# Biaxial strain in the (001) plane and the strain normal to the plane of BaAg2Se2 (I4/mmm)

Calculations with SevenNet-0 in SevenNet were run to find the biaxial strain in the (001) plane that brings the strain normal to the plane of BaAg2Se2 (I4/mmm) to 2.18 %, within 0.20 %. For this search, the permitted settings are -2, -1, +1 and +2 % and no others.

With the first setting, +2 %, the value is -2.02 %. Because a crystal that is stretched in a plane usually gets thinner across it, a value that is too low calls for a move toward +1 %. The run there gives -1.02 %. From a linear estimate through the last two runs, the target lies at about -2.2 %. The closest setting, -2 %, gives 2.08 %. The target of 2.18 % is met within the tolerance, and no further runs are needed.

Listed in the following table are all runs, in the order they were made.

\begin{tabular}{lr}
\hline
strain (\%) & normal strain (\%) \\
\hline
2 & -2.02 \\
1 & -1.02 \\
-2 & 2.08 \\
\hline
\end{tabular}